The question is at which pressure the lattice parameter a of CsLiZnF4 (P4/mmm) reaches 3.9076 Å, within 0.0070 Å. It is answered by PET-OMAD-S calculations in UPET. Only the settings 0, 2, 4, 6 and 8 GPa can be used for the runs.

A starting run at 0 GPa yields 4.0386 Å. Because pressure usually shortens the lattice parameters, a value that is too high indicates on which side the next setting should lie. The setting 2 GPa was taken and yielded 3.9986 Å. The last two runs are joined by a straight line, which meets the target at about 6.6 GPa. The nearest setting, 6 GPa, gives 3.9342 Å. The linear estimate from the last two runs is about 7.7 GPa. At 8 GPa, the closest setting available, 3.9081 Å is obtained. With 3.9081 Å at 8 GPa, the target is reached. The search took four runs.